Using MACE-MPA-0 in MACE, we search for the share of Ni replaced by Fe at which the film height of NiIBr (single layer) equals 2.908 Å to within 0.010 Å. We should keep in mind that runs are possible only at 0, 25, 50, 75 and 100 %.

Our first run is made at 100 % and returns 3.120 Å.
The first run was made at one end of the range of settings, and its value came out too high. Only settings on one side of it are left to try, so we turn next to 75 %, which gives 3.117 Å.
Going on in the same direction, to 25 %, because the last step did not go far enough, we obtain 2.981 Å.
That step moved the right way yet fell short, so the next run is at 0 %, further along, and it yields 2.912 Å.
Since this is within the tolerance of the target, the search ends at this point.